Which of 13 crystals of three elements reaches a minimum direct gap of 1.297 eV, within 0.200 eV, is settled by calculation. With r2SCAN+rVV10 in the unnamed plane-wave code, the candidates are treated one at a time. Earlier calculations give the volume per atom of every candidate. These values are collected in the following table.

```
candidate              volume per atom (Å³)
Tl2ICl (Amm2)                         34.54
GaAgO2 (R-3m)                         11.84
TiSi3O8 (P3m1)                        18.52
SrZnF4 (Cmc2_1)                       13.42
HfCdN2 (I4_1/amd)                     12.59
Sc2Ge2Te5 (P-3m1)                     28.50
WPbSe4 (I4_1/a)                       28.64
WTeSe (P6_3mc)                        22.98
Si2SnO6 (C222)                        15.98
SrZrO3 (Imma)                         13.81
CaSnO2 (P4mm)                         17.23
PbZrO3 (Imma)                         14.03
LaNiBi (half-Heusler)                 24.75
```

The choice is guided by what earlier results show for crystals of three elements: a larger volume per atom usually comes with a smaller minimum direct gap. For GaAgO2, the first candidate, the calculation gives a minimum direct gap of 2.341 eV. This is too high, so the next candidate should have a larger volume per atom: CaSnO2, with a volume per atom of 17.23 Å³. It gives 2.169 eV. The result lies above the target. We therefore turn to a crystal with a larger volume per atom, namely WTeSe (22.98 Å³), and obtain 1.398 eV. Since the result is within the tolerance, the search has found its crystal.